The goal is a minimum direct gap of 4.475 eV for ScAlMgO4 (R3m), with a tolerance of 0.030 eV, and the setting we vary is the pressure. Each run is a PBEsol calculation in VASP 6.6.1. The set of possible runs is limited to 0, 2, 4 and 8 GPa.

We start at 0 GPa and get 4.291 eV. So the opening run was at the edge of the range, and it gave too low a value. There is no room to go further out, which means every remaining candidate is on one side. We take 4 GPa next and get 4.428 eV.

That went the right way without reaching the target. Going further, to 8 GPa, gives 4.554 eV. Between 4 GPa and 8 GPa there is no other setting to try, and the target of 4.475 eV lies between their results. Neither is within the tolerance. The best we have is 4 GPa, with 4.428 eV. A straight-line interpolation suggests the target would sit near 5.5 GPa.